It is to be found which of 11 crystals of three elements reaches a band gap of 3.287 eV to within 0.100 eV. For this, PBE+D3(BJ) calculations in GPAW are run on one candidate at a time. The crystal structures had been relaxed with r2SCAN before these calculations were made. The table below lists the known mean atomic mass of each candidate.

```json
[
  {"candidate": "Cd2TeSe", "structure": "P-3m1", "mean atomic mass (u)": 107.8},
  {"candidate": "LiAuCl2", "structure": "R-3m", "mean atomic mass (u)": 68.7},
  {"candidate": "Ga4BiAs3", "structure": "Pmm2", "mean atomic mass (u)": 89.1},
  {"candidate": "CsCdF3", "structure": "cubic perovskite", "mean atomic mass (u)": 60.5},
  {"candidate": "SrLi2Si2", "structure": "I4/mmm", "mean atomic mass (u)": 31.5},
  {"candidate": "Al5GaSb6", "structure": "Cm", "mean atomic mass (u)": 77.9},
  {"candidate": "Cu3AgCl4", "structure": "P-43m", "mean atomic mass (u)": 55.0},
  {"candidate": "SiGeO4", "structure": "I-4", "mean atomic mass (u)": 27.5},
  {"candidate": "GePb4C3", "structure": "Amm2", "mean atomic mass (u)": 117.2},
  {"candidate": "CsPbF3", "structure": "cubic perovskite", "mean atomic mass (u)": 79.4},
  {"candidate": "Mg2ZnO3", "structure": "P-3m1", "mean atomic mass (u)": 27.0}
]
```

The selection is guided by a trend seen in earlier results for crystals of three elements: where the mean atomic mass is higher, the band gap is mostly smaller. A first calculation was made for GePb4C3, giving 0.000 eV. The value is too low. The search moves to a lower mean atomic mass. For CsCdF3, with 60.5 u, the result is 3.312 eV. This is the crystal that was looked for, and no further candidates are examined. In total, two runs were required.